Target: a density of 6.796 g/cm³ for Ge5SnN8 (R-3m), within 0.010 g/cm³. The setting varied is biaxial strain in the (11-20) plane, and each run is carried out with PBEsol in VASP. Runs are possible at -2.4, -1.6, -0.8 and 0 % and at no other setting.

A first calculation at -2.4 % returns 6.953 g/cm³.

At this point the result is too high. It is known that stretching a crystal usually lowers its density, so the search moves to -0.8 %, obtaining 6.790 g/cm³. That is within the tolerance of the target value, and no further runs are needed.